The question addressed is which of 12 crystals that contain molybdenum reaches a Fermi velocity of 5.0 ×10⁵ m/s, within 0.2 ×10⁵ m/s. The Fermi velocity is obtained candidate by candidate from WC calculations in Elk. The crystal structures used in these calculations had previously been relaxed with PBEsol. Known values of the mean atomic mass are listed for each candidate in the table below.

<table>
<tr><th>candidate</th><th>mean atomic mass (u)</th></tr>
<tr><td>TaMo2 (I4/mmm)</td><td>124</td></tr>
<tr><td>NbMoCN (P3m1)</td><td>54</td></tr>
<tr><td>TaMo (Cmmm)</td><td>138</td></tr>
<tr><td>MoN (NiAs type)</td><td>55</td></tr>
<tr><td>TiMoN (P3m1)</td><td>53</td></tr>
<tr><td>TiMo (R-3m)</td><td>72</td></tr>
<tr><td>TaNbMo2 (Heusler)</td><td>116</td></tr>
<tr><td>HfMoN2 (P-6m2)</td><td>76</td></tr>
<tr><td>VMoN2 (P4/mmm)</td><td>44</td></tr>
<tr><td>AgMo3 (Cu3Au type)</td><td>99</td></tr>
<tr><td>TiMoN2 (P-6m2)</td><td>43</td></tr>
<tr><td>HfMoCN (P3m1)</td><td>75</td></tr>
</table>

Earlier results for crystals that contain molybdenum show that those with a higher mean atomic mass mostly have a higher Fermi velocity. This guides the choice of candidates.

Starting with MoN, one obtains a Fermi velocity of 7.0 ×10⁵ m/s. This is too high, so a crystal with a lower mean atomic mass is taken next. The choice is TiMoN2, with a mean atomic mass of 43 u, and it gives 2.1 ×10⁵ m/s. The last two results, joined by a straight line, point to a mean atomic mass of about 50 u. Calculation for the nearest remaining candidate, TiMoN with 53 u, returns 4.9 ×10⁵ m/s. This crystal therefore meets the target of 5.0 ×10⁵ m/s, and the search concludes after three runs.